Which of the films that contain sodium reaches the wanted ionisation energy

Among 14 films that contain sodium, which has an ionisation energy of 6.59 eV, within 0.20 eV? To find out, we calculated the ionisation energy of one candidate at a time with r2SCAN in GPAW 26.7.0. From earlier calculations, the band gap of each candidate is known. We list these values here.

| candidate | crystal structure | film | band gap (eV) |
|---|---|---|---|
| Na3PN2O6(010) | Imm2 | 15.7 Å | 2.7 |
| CsNa2Bi(110) | Heusler | 5.7 Å | 0.4 |
| NaCrSe2(11-20) | R-3m | 7.4 Å | 0.4 |
| NaMgSb(101) | P4/nmm | 11.8 Å | 0.9 |
| Na3BrCl2(110) | I4/mmm | 11.4 Å | 5.5 |
| Na4ZnCdS4(001) | I222 | 21.8 Å | 2.7 |
| NaCNO(11-20) | R3m | 3.5 Å | 5.6 |
| Na3BiO4(100) | I-42m | 10.5 Å | 1.3 |
| NaH(001) | rock salt | 11.9 Å | 3.8 |
| Na3SbS4(001) | I-43m | 7.1 Å | 2.7 |
| Na2PtH6(110) | Fm-3m | 5.1 Å | 4.6 |
| Na2Se(110) | antifluorite | 19.3 Å | 2.5 |
| Na3Bi(0001) | P6_3/mmc | 9.6 Å | 0.5 |
| NaSbO3(100) | Pnma | 11.0 Å | 1.5 |

The choice is guided by earlier results for films that contain sodium: those with a larger band gap mostly also have a higher ionisation energy.

Starting with Na3BiO4(100), we obtain an ionisation energy of 6.12 eV.

This is below the target, so we turned to NaSbO3(100), whose band gap of 1.5 eV is larger. Its result is 6.50 eV.

That matches the target of 6.59 eV, so this is the crystal sought, found after two runs.